Matching a target formation energy within a set of crystals that contain nickel

Target: a formation energy of -0.43 eV/atom, within 0.03 eV/atom, among 13 crystals that contain nickel. Each candidate is calculated in turn with PBEsol in VASP. The mean atomic mass of each candidate is already known and is listed below.

| candidate | structure | mean atomic mass (u) |
|---|---|---|
| Ta2CoNiSi2 | R3m | 89.28 |
| Ni4Cu5Pt | P4/mmm | 74.76 |
| Mg2MnNi4RhC2 | I4/mmm | 46.53 |
| CoNiPd2 | P2/m | 82.62 |
| NiGe | NiAs type | 65.66 |
| Al3InCo2Ni2 | I4mm | 53.88 |
| Ni3Ag | Cmmm | 70.99 |
| TiAlCoNi | Pmmm | 48.12 |
| MgCr2NiO8 | C2/m | 26.25 |
| NiPt | P4/mmm | 126.89 |
| ZnFeNiPb | P4mm | 96.78 |
| NiPdSi2 | P2_1 | 55.32 |
| Co3Ni8Pt | C2/m | 70.12 |

Previous results for crystals that contain nickel indicate that a higher mean atomic mass mostly comes with a higher formation energy. Candidates were chosen with this in mind.

1. For CoNiPd2, taken first, the formation energy is 0.09 eV/atom.
2. Too high. Next comes NiPdSi2, whose mean atomic mass is lower (55.32 u). Result: -0.44 eV/atom.

This crystal is the one sought, and the search ends.